Calculations in the unnamed code with PBE+D3(BJ) give the Fermi velocity of one candidate at a time. The search covers 14 crystals that contain selenium. The target is 5.9 ×10⁵ m/s, within 0.2 ×10⁵ m/s.

Known beforehand is the mean atomic mass of each candidate:

\begin{tabular}{lr}
\hline
candidate & mean atomic mass (u) \\
\hline
ZrTeSe (R3m) & 99 \\
AuBSe2 (P3m1) & 91 \\
TiSe2 (CdI2 type) & 69 \\
VSeS (P3m1) & 54 \\
WSe3 (ReO3 type) & 105 \\
HfSe2 (fluorite) & 112 \\
TiSeS (R3m) & 53 \\
InSe (zinc blende) & 97 \\
TaSeS (P3m1) & 97 \\
InSe (P6\_3/mmc) & 97 \\
FeSe2 (CdI2 type) & 71 \\
SnTeSe (R3m) & 108 \\
TiTeSe (P3m1) & 85 \\
NbSeS (R3m) & 68 \\
\hline
\end{tabular}

Earlier results for crystals that contain selenium show a trend. Those with a higher mean atomic mass mostly have a higher Fermi velocity. This guides the choice.

1. First up: TiSe2, with a Fermi velocity of 4.2 ×10⁵ m/s.
2. That is too low. So a crystal with a higher mean atomic mass comes next: TiTeSe, whose mean atomic mass is 85 u. It gives 3.9 ×10⁵ m/s.
3. This goes against the rule of thumb. TiTeSe moved the result away from the target. Other factors matter besides mean atomic mass. The search continues. To bring the result up, a candidate with a higher mean atomic mass is needed. The next calculation is for WSe3, with a mean atomic mass of 105 u, and gives 5.8 ×10⁵ m/s.

This is close enough to 5.9 ×10⁵ m/s. The answer is WSe3, with 5.8 ×10⁵ m/s, after three runs.